# Selecting among crystals that contain hafnium by c-axis Drude plasma energy

We search 9 crystals that contain hafnium for a c-axis Drude plasma energy of 4.4 eV, allowing 0.1 eV. One candidate at a time is calculated with r2SCAN in the unnamed plane-wave code. Previous calculations supply the volume per atom for all candidates. They are collected in the following table.

```
candidate,volume per atom (Å³)
HfNb2CN2 (P-3m1),11.3
Hf2Pd (I4/mmm),19.3
HfTaSi (P4/nmm),17.7
Hf2TaC2N (P-3m1),11.7
HfCu2Si2 (I4/mmm),14.0
Zr2HfCN2 (I4/mmm),12.2
HfTiGe2 (P4/mmm),18.7
HfTi2CN2 (I4/mmm),10.6
HfNbC2 (R-3m),11.8
```

Earlier results for crystals that contain hafnium show that those with a larger volume per atom mostly have a lower c-axis Drude plasma energy. This guides the choice of the next candidate.

We start with HfTiGe2 and obtain 2.6 eV. This is too low, so the next candidate has a smaller volume per atom: HfCu2Si2, at 14.0 Å³. It gives 2.8 eV. Below the target: the next choice is HfTi2CN2, with a smaller volume per atom of 10.6 Å³, giving 6.6 eV. Linear estimate for the volume per atom: about 12.6 Å³. The nearest remaining candidate, Zr2HfCN2 at 12.2 Å³, gives 5.7 eV. Outcome of the search: no crystal found. The guiding rule, applied to the data collected, narrows the volume per atom of the wanted crystal to the range from 12.2 Å³ to 14.0 Å³. No candidate left untried has a volume per atom inside it. Closest so far: Zr2HfCN2, at 5.7 eV.